Among 8 crystals of space group P-43m that contain phosphorus, we seek one whose band gap is 0.21 eV, within 0.04 eV. Calculations with PBEsol in VASP check the candidates one at a time. A separate method, PBE, was used earlier to relax the crystal structures.

Here are the candidates with their mean atomic mass, which is already known.

```
candidate   mean atomic mass (u)
Cd4Cu4AsP3                  72.6
Mg4Cu4AsP3                  43.3
Al3GaP4                     34.3
Ga3InP4                     56.0
Na4Zn4AsP3                  43.4
Cu4Sn4AsP3                  74.7
Zn4Cu4AsP3                  57.0
Li4Zn4AsP3                  38.1
```

The choice follows a trend seen in earlier results for crystals of space group P-43m that contain phosphorus. In these crystals, the band gap mostly falls as the mean atomic mass rises. A higher mean atomic mass usually means a smaller band gap.

1. Zn4Cu4AsP3 comes first. It gives 0.00 eV.
2. That is too low. So the next crystal should have a lower mean atomic mass. We pick Na4Zn4AsP3, with 43.4 u. It gives 0.22 eV.

This is the crystal the search was looking for.